We search for the thickness of a film with (0001) faces at which the minimum direct gap of MgSiO3 (R-3) reaches 3.106 eV within 0.040 eV, computing each run with RPBE+D3 in GPAW. The crystal structures stem from an earlier relaxation with r2SCAN. Runs are possible only at 4.6, 9.1, 13.7 and 18.3 Å, and the search therefore stays within this set.

At 13.7 Å, the first calculation yields 3.877 eV. Too high. A single run gives no direction, so we add a run at 4.6 Å, which yields 3.122 eV. This lies within the tolerance, and the search ends after two runs.